# Picking out one of the crystals of space group P-4m2 by its volume per atom

Target: a volume per atom of 27.4 Å³, within 0.7 Å³, among 13 crystals of space group P-4m2. Each candidate is calculated separately with TPSS in VASP. For reference, the mean atomic mass of each candidate, known beforehand:

| candidate | mean atomic mass (u) |
|---|---|
| ZrGeO4 | 38.0 |
| AlInSbAs | 84.6 |
| MgHgS2 | 72.3 |
| In2SbN | 91.4 |
| ZrHfN2F2 | 56.0 |
| ZrHfO4 | 55.6 |
| HfSnN2F2 | 60.5 |
| In2PN | 68.7 |
| AlInSbN | 69.4 |
| AlInSbP | 73.6 |
| Al2SbAs | 62.7 |
| AlBN2 | 16.5 |
| CdZnS2 | 60.5 |

Among crystals of space group P-4m2, a higher mean atomic mass has mostly gone with a larger volume per atom in earlier results, so the search uses that as a guide.

1. The first run is for Al2SbAs: 26.4 Å³.
2. Too low. Going to a higher mean atomic mass, I picked In2PN (68.7 u), which gives 20.6 Å³.
3. With In2PN, the result moved off target despite its mean atomic mass. The search goes on. As the result falls short of the target, the next candidate has a higher mean atomic mass. This is AlInSbAs, at 84.6 u, which gives 29.3 Å³.
4. The last two results, joined by a straight line, point to a mean atomic mass of about 81.1 u. Among the candidates left, AlInSbP is nearest, with 73.6 u, and gives 27.7 Å³.

This result fits, so this crystal is the answer and the search ends.